Films that contain tellurium selected by their ionisation energy

Using PBEsol in VASP, we calculate the ionisation energy of 10 films that contain tellurium one at a time until one reaches 4.200 eV, within 0.050 eV. Each candidate's mean nearest-neighbour distance is known from earlier calculations. These values are shown below.

\begin{tabular}{lrrr}
\hline
candidate & crystal structure & film & mean nearest-neighbour distance (Å) \\
\hline
Mg6Te5Se(10-10) & P-3m1 & 10.7 Å & 2.720 \\
MgCdHgTe3(010) & Imm2 & 9.2 Å & 2.763 \\
Zn4HgTe5(11-20) & R3m & 6.5 Å & 2.608 \\
TeO2(001) & P4\_32\_12 & 11.2 Å & 1.901 \\
Cd2HgTeS2(11-20) & P3m1 & 8.6 Å & 2.530 \\
SnPb2TeSe2(100) & Immm & 4.3 Å & 2.833 \\
Cd5Te4Se(11-20) & R3m & 9.1 Å & 2.719 \\
MgHg4Te5(100) & I-4m2 & 4.6 Å & 2.746 \\
Zn2TeS(11-20) & R3m & 8.1 Å & 2.358 \\
Sn2Pb3Te3Se2(010) & Imm2 & 12.5 Å & 2.941 \\
\hline
\end{tabular}

For films that contain tellurium, earlier results indicate that the ionisation energy is mostly lower where the mean nearest-neighbour distance is larger. This relation helps in choosing which candidate to try.

The search starts with Cd5Te4Se(11-20), whose ionisation energy is found to be 5.359 eV. As the value is too high, the next candidate should have a larger mean nearest-neighbour distance. For Sn2Pb3Te3Se2(010), with 2.941 Å, the calculation gives 4.189 eV. That crystal meets the target within the tolerance, so the search concludes here, having taken two runs.